Target work function search across films with (100) faces that contain silicon

This search covers 8 films with (100) faces that contain silicon. The aim is a work function of 4.387 eV, within 0.020 eV, calculated with PBE in VASP, one crystal after another.

The table lists the mean nearest-neighbour distance of every candidate, taken from earlier calculations.

```
candidate        crystal structure                    film  mean nearest-neighbour distance (Å)
CoMoSi(100)                   Pnma                   9.1 Å                                2.347
NbSiAs(100)                 P4/nmm                   3.5 Å                                2.521
HfCo2Si2(100)               I4/mmm                   3.7 Å                                2.319
TiSi(100)                        –  7 Å, Ti at the surface                                2.635
TiCoNiSi6(100)                I4mm                   3.7 Å                                2.358
CoNiSi4(100)                  Pmmn                   3.8 Å                                2.301
SmPtSi3(100)                  I4mm                   4.3 Å                                2.576
TiNbNi2Si4(100)                  –  8 Å, Nb at the surface                                2.404
```

Among films with (100) faces that contain silicon, a larger mean nearest-neighbour distance mostly goes with a smaller work function, according to earlier results. The search uses this to pick candidates. The calculation for CoNiSi4(100), our first pick, gives 4.613 eV. Above target, so a larger mean nearest-neighbour distance is next: TiNbNi2Si4(100) (2.404 Å) gives 4.374 eV. This is the crystal we want, and the search ends.